Search over biaxial strain in the (0001) plane for a set mean nearest-neighbour distance of InAlN2 (R3m)

The question is which biaxial strain in the (0001) plane brings the mean nearest-neighbour distance of InAlN2 (R3m) to 1.9437 Å, within 0.0007 Å. Calculations with PBEsol in VASP answer it. Runs are possible only at -1, -0.5, 0, +0.5 and +1 %.

First setting: 0 %. Result: 1.9511 Å.
The value so far is too high. It is known that stretching a crystal usually moves its atoms apart. This points to -0.5 %. The run there gave 1.9477 Å.
The linear estimate from the last two runs is about -1.09 %. The closest setting on offer is -1 %. The result is 1.9442 Å.
This is within the tolerance. The search ends.

The table lists every run described above, in the order made.

```
strain (%)  mean nearest-neighbour distance (Å)
0                                        1.9511
-0.5                                     1.9477
-1                                       1.9442
```